Which strain along [11-20] under uniaxial stress gives NbCrSi (P-62m) a volume per atom of 13.622 Å³, within 0.006 Å³? Runs with PBEsol in VASP settle the question. Calculations are available only at the following settings: -0.8, 0, +0.8 and +1.6 %.

A first run is made at 0 %. It gives 13.667 Å³.

The result is too high, and because stretching a crystal usually gives it more volume, the next setting is -0.8 %. It yields 13.626 Å³. With this value inside the tolerance, the search is complete after two runs.